We want to find the share of Si replaced by Sn at which Si5GeN8 (Pm) has a volume per atom of 11.8 Å³, to within 0.2 Å³. The calculations use PBEsol in VASP 6.6.1. Calculations can be done at 0, 20, 60, 80 and 100 % and at no other settings.

Our first calculation is at 60 %, and it gives 13.7 Å³.

This lies above the target. To see which way the value moves, we run at 0 % as well and get 10.8 Å³.

A linear estimate from the last two points puts the target near 21 %, so we run at 20 %, the closest setting, and get 11.7 Å³.

That meets the target, so we stop after three runs.

Putting it all together, the runs appear below in the sequence they were carried out.

\begin{tabular}{lr}
\hline
share replaced (\%) & volume per atom (Å³) \\
\hline
60 & 13.7 \\
0 & 10.8 \\
20 & 11.7 \\
\hline
\end{tabular}